Which biaxial strain in the (001) plane gives RuO2 (rutile) a volume per atom of 9.907 Å³, within 0.010 Å³? Runs with HSE06 in the unnamed code settle it. Calculations can be done at -2.25, -1.5, -0.75 and 0 % and at no other setting.

A run at 0 % yields 10.204 Å³.

-1.5 % comes next, because stretching a crystal usually gives it more volume and the value so far is too high. It gives 10.005 Å³.

A linear estimate from the last two runs puts the target near -2.24 %. The closest setting, -2.25 %, gives 9.905 Å³.

This is within the tolerance of the target, so the search ends.